At which biaxial strain in the (0001) plane does the mean nearest-neighbour distance of BiTe (R-3m) come to 3.2101 Å, give or take 0.0010 Å? We answer this with PBEsol runs in Quantum ESPRESSO. The available settings are limited to 0, +0.75, +1.5 and +2.25 %, and the answer must be sought among these.

Starting point 0 %, result 3.1971 Å. +0.75 % is the next setting to try, since the current value is too low and stretching a crystal usually moves its atoms apart. It comes out at 3.2031 Å. The linear estimate says about +1.62 %. We ran the nearest available setting, +1.5 %, and got 3.2096 Å. Close enough to 3.2101 Å, so we're done.